## Setting the biaxial strain in the (010) plane to hit a target volume per atom for Li3Al2Bi2 (C2/m)

The question was which biaxial strain in the (010) plane brings the volume per atom of Li3Al2Bi2 (C2/m) to 22.86 Å³, give or take 0.05 Å³. I answered it with PBEsol runs in GPAW. Keep in mind that the settings are limited to -1, 0, +1 and +2 %.

I started at +1 %. That gave 23.23 Å³.

The value so far is too high. We know that stretching a crystal usually gives it more volume. So I tried 0 % next. It gives 22.88 Å³. This lies within the tolerance of the target. The search took two runs.